This workflow looks for the biaxial strain in the (001) plane that brings the maximum atomic spin moment of YCr5Fe7 (Imm2) to 1.582 μB, with a tolerance of 0.020 μB. The calculations use PBEsol in Quantum ESPRESSO 7.5. Calculations are possible at -2, -1, 0, +1 and +2 %. Settings in between these values are not covered.

A first run is made at +2 %. It gives 1.891 μB. Because the first run was made at an extreme setting and came out too high, every remaining choice lies on one side of it. The workflow therefore moves to 0 %, and this run returns 1.737 μB. A linear estimate from the last two results places the target near -2.0 %. The next run is therefore at -2 %, the closest setting available, and it gives 1.583 μB. The search is complete after three runs, because this value is within the tolerance.